Worked exercise: searching crystals that contain vanadium for a given mean nearest-neighbour distance

Calculations with PBE+D3(BJ) in VASP 6.6.1, one candidate at a time, are used to find which of 13 crystals that contain vanadium has a mean nearest-neighbour distance of 2.386 Å, within 0.020 Å.

The following table gives the known mean atomic mass of each candidate.

| candidate | mean atomic mass (u) |
|---|---|
| VWMo2Se8 (P-6m2) | 88 |
| VMn3O8 (R-3m) | 29 |
| VCl2 (CdI2 type) | 41 |
| V2Pt2Se7S (P3m1) | 90 |
| VBi2SbI2 (P-6m2) | 141 |
| LaVTe4 (P2/m) | 117 |
| VWMo2S8 (Pm) | 57 |
| HfVS4 (P-6m2) | 60 |
| VW3Se4S4 (P3m1) | 87 |
| Ta2VMoS8 (Pmm2) | 64 |
| VPtSe4 (C2/m) | 94 |
| TaVS4 (P-6m2) | 60 |
| VSe2 (Pa-3) | 70 |

Among crystals that contain vanadium, a higher mean atomic mass mostly goes with a larger mean nearest-neighbour distance, according to earlier results. This helps us choose the next candidate.

Starting with VW3Se4S4, we find a mean nearest-neighbour distance of 2.435 Å.

This is too high, so we turn to a crystal with a lower mean atomic mass: VSe2, with 70 u. It gives 2.511 Å.

Here the guide fails, since VSe2 moved away from the target. The mean atomic mass is only part of the story, so we keep searching. Since the value is too high, we look for a lower mean atomic mass. VWMo2S8, at 57 u, gives 2.383 Å.

The result fits the target of 2.386 Å, so this is the crystal we wanted. In all, the search took three runs.